### Change in volume per atom of point defects in crystals that contain selenium: search for a target value

To find which of 15 point defects in crystals that contain selenium has a change in volume per atom of −5.62 % within 0.30 %, candidates are calculated singly with rev-vdW-DF2 in Quantum ESPRESSO.

For each candidate, the distance to the site's neighbours is known from earlier calculations:

\begin{tabular}{lrrr}
\hline
candidate & crystal structure & defect & mean distance to neighbours (Å) \\
\hline
HfPtSe4 & P-3m1 & 25\% Sb & 2.657 \\
Bi3TeSe2 & P3m1 & 8.33\% Cl & 3.012 \\
Ga2TeSe & R3m & 25\% Bi, −1.2\% biaxial strain in the (0001) plane & 2.749 \\
Mo4Te3Se4S & P3m1 & Ta-doped, cell of 36 atoms & 2.673 \\
WMoTeSe3 & P3m1 & Br-doped, cell of 24 atoms & 2.642 \\
NbWSe3S & P3m1 & 16.7\% As & 2.570 \\
TiPbSe3 & R3m & 25\% Nb & 2.634 \\
HfMoTeSe3 & P3m1 & Ta-doped, cell of 24 atoms & 2.609 \\
W3MoSe7S & P3m1 & 11.1\% Bi & 2.783 \\
Hf2PtSn2Se10 & P3m1 & 10\% Cl & 2.854 \\
W2Se3S & P3m1 & 16.7\% As & 2.622 \\
Pb2SeS & P4mm & Sb-doped, cell of 32 atoms & 2.946 \\
TaMoSeS3 & P3m1 & 16.7\% As & 2.803 \\
Mo2Te3Se & P3m1 & 16.7\% As & 2.510 \\
PdSe2 & Pa-3 & 25\% Co & 2.406 \\
\hline
\end{tabular}

The choice among point defects in crystals that contain selenium is guided by earlier results. Within point defects in crystals that contain selenium, a larger distance to the site's neighbours mostly comes with a larger change in volume per atom. TaMoSeS3 with 16.7% As comes first and gives a change in volume per atom of 0.48 %. The result exceeds the target. PdSe2 with 25% Co, whose distance to the site's neighbours is smaller at 2.406 Å, follows and gives −5.59 %. This crystal meets the target of −5.62 %, so the search stops here.